# Share of Rh replaced by Ag and the density of states near the Fermi level of Rh (fcc): locating a target value

The task is to find the share of Rh replaced by Ag at which Rh (fcc) has a density of states near the Fermi level of 0.2 states/eV per atom. A deviation of 0.1 states/eV per atom is allowed. Each run is a calculation with PBE, done in FLEUR MaX-R8.1. All structures were first relaxed. This was done with PBEsol. A calculation is possible at 0, 50, 75 and 100 %, but at no other setting.

First, a run at 50 %. This gives 1.3 states/eV per atom.

Too high. With one point we cannot tell which way to move. So we try 75 %. The result is 0.7 states/eV per atom.

A linear estimate from the last two runs gives about 96 %. The nearest available setting is 100 %. There we get 0.3 states/eV per atom.

The target of 0.2 states/eV per atom is reached within the tolerance. The search ends after three runs.